Out of 9 crystals with the rock-salt structure, we want the one with a shear modulus of 40.44 GPa within 6.00 GPa. The shear modulus comes from PET-OMat-S+D3(BJ) calculations in UPET, done candidate by candidate.

The following table collects the volume per atom of the candidates from earlier calculations.

| candidate | volume per atom (Å³) |
|---|---|
| MgSe | 20.0 |
| BaO | 21.6 |
| BaSe | 36.1 |
| AlN | 8.2 |
| BaTe | 42.8 |
| MgO | 9.3 |
| ScN | 11.2 |
| BaS | 32.6 |
| CsF | 27.7 |

Earlier results for crystals with the rock-salt structure show that those with a larger volume per atom mostly have a lower shear modulus. We use this to guide the choice among the candidates.

First up is CsF, with a result of 10.63 GPa. That is too low, so next we take a crystal with a smaller volume per atom: BaO, whose volume per atom is 21.6 Å³. It gives 38.69 GPa. That meets the target of 40.44 GPa within the tolerance, and the search stops here.